Which of 11 crystals of space group I4mm reaches a density of 4.801 g/cm³, within 0.200 g/cm³? To answer this, I computed the density of one candidate at a time with PET-OMat-S in UPET 0.3.1. The candidates and their known mean atomic masses are shown in the table below.

```
candidate     mean atomic mass (u)
Cu2Au2BiSb                  141.96
ZrTiAl6                      37.62
NiCuRu                       74.44
EuAl3Ga                      60.53
VW2Si5Ge                     70.19
Ta4Se3SN4                    87.40
Hf2TiCN2                     74.15
EuPtGe3                     112.99
Fe2Co2Ni                     57.65
YScAlN3                      33.81
Sn2Pb3Te3Se2                139.98
```

Earlier results for crystals of space group I4mm show that those with a higher mean atomic mass mostly have a higher density. I used this trend to guide the choice of candidates.

I started the search with Hf2TiCN2, whose density came out as 10.822 g/cm³. This is too high, so I turned to a crystal with a lower mean atomic mass: YScAlN3, whose mean atomic mass is 33.81 u. It gave 4.675 g/cm³. This agrees with 4.801 g/cm³ within the tolerance, so no further candidates needed to be examined.